At which share of Ge replaced by Si does the mean nearest-neighbour distance of GeO2 (rutile) come to 1.808 Å, within 0.008 Å? We answer this with PBEsol calculations in VASP 6.6.1. The workflow supports runs at 0, 25, 50, 75 and 100 % and at no other settings.

The starting point is 75 %, with a result of 1.781 Å.

The result is too low, and with just one run the direction is unclear. We therefore try 25 %, which gives 1.831 Å.

A linear estimate based on the last two runs gives about 48 %. The closest available choice is 50 %, which yields 1.791 Å.

The search ends without a match. Results for 25 % and 50 %, two neighbouring settings, fall on either side of 1.808 Å, and neither is close enough. The nearest is 50 %, which gave 1.791 Å. Interpolating linearly between them gives about 39 % for the target.